### Selection among crystals that contain magnesium by band gap

Among 11 crystals that contain magnesium, which one has a band gap of 1.25 eV, to within 0.10 eV? Candidates are calculated one after the other with PW91 in FLEUR MaX-R8.1. Prior to these calculations, all structures were relaxed with PBEsol.

The table below gives the known mean atomic mass of every candidate.

| candidate | structure | mean atomic mass (u) |
|---|---|---|
| Mg2Ge | antifluorite | 40.4 |
| LuMgIn3Tl3 | P-4m2 | 144.6 |
| MgZnCd2S4 | P3m1 | 55.3 |
| MgSe | rock salt | 51.6 |
| MgPbSe2 | R-3m | 97.4 |
| MgZn3O4 | P3m1 | 35.6 |
| MgCdGe | I-4m2 | 69.8 |
| Mg2TaAlO6 | Fm-3m | 35.3 |
| MgAu | CsCl type | 110.6 |
| Mg5ZnO6 | C2/m | 23.6 |
| Mg3ZnSi2O8 | R-3m | 23.0 |

In earlier results for crystals that contain magnesium, those with a higher mean atomic mass have mostly shown a smaller band gap. The search makes use of this relation when selecting candidates. The first candidate is MgCdGe, whose band gap comes out as 0.00 eV. As the result is too low, a candidate with a lower mean atomic mass is taken next. For Mg2TaAlO6 (35.3 u), the calculation gives 1.75 eV. On a linear estimate from the last two results, the target corresponds to a mean atomic mass of about 45.2 u. The candidate nearest to this is Mg2Ge, at 40.4 u, and the calculation gives 0.17 eV. Since the result falls short of the target, the next candidate should have a lower mean atomic mass. MgZn3O4, at 35.6 u, is selected and yields 1.25 eV. This is the crystal that was sought, and the search concludes here.